At which biaxial strain in the (001) plane does the minimum optical phonon frequency of NbSi2 (I4/mmm) reach 258.3 cm⁻¹, within 0.5 cm⁻¹? Calculations with PBE in SIESTA answer this. The choice is limited to -0.5, 0, +0.5 and +1 %, since runs are possible only there.

At 0 %, the first run gives 263.5 cm⁻¹.

A second run is needed to find the direction, as the value is too high. At −0.5 % it gives 267.8 cm⁻¹.

By a straight line through the last two points the target lies at about +0.60 %. The run at +0.5 %, nearest to it, gives 263.0 cm⁻¹.

The target is still further on, so +1 % comes next. It gives 258.5 cm⁻¹.

This is within the tolerance, so the search ends after four runs.